Search among crystals that contain sodium for a specified bulk modulus

Using MACE with MACE-MPA-0, 12 crystals that contain sodium are screened one at a time for a bulk modulus of 104.7 GPa, within 3.0 GPa.

From earlier calculations, the volume per atom of each candidate is:

```
candidate           volume per atom (Å³)
NaGaCd2 (F-43m)                   22.629
K3Ba2NaSn2O8 (P1)                 17.889
NaLiFe2P2 (P4mm)                  15.144
Na5Au3O4 (I4/mmm)                 16.581
NaLiLa2Sn4O12 (Pm)                13.138
NaTi2SbC (P4/mmm)                 17.025
NaLiMn2O4 (P2/m)                  10.694
Na3LiI4 (P-43m)                   42.764
Na2BeSiO4 (Pc)                    11.120
NaLiCo2O4 (P2/m)                   9.222
NaPb (P4/mmm)                     29.196
Na6CuAuO4 (Cmmm)                  17.933
```

Within crystals that contain sodium, the volume per atom and the bulk modulus have tended to move in opposite directions: those with a larger volume per atom mostly have a lower bulk modulus. This informs the choice.

Run 1: Na2BeSiO4, with 89.0 GPa.

That is too low, so a crystal with a smaller volume per atom is next: NaLiCo2O4, with a volume per atom of 9.222 Å³. It gives 105.4 GPa.

That matches the target of 104.7 GPa, and the search ends after two runs.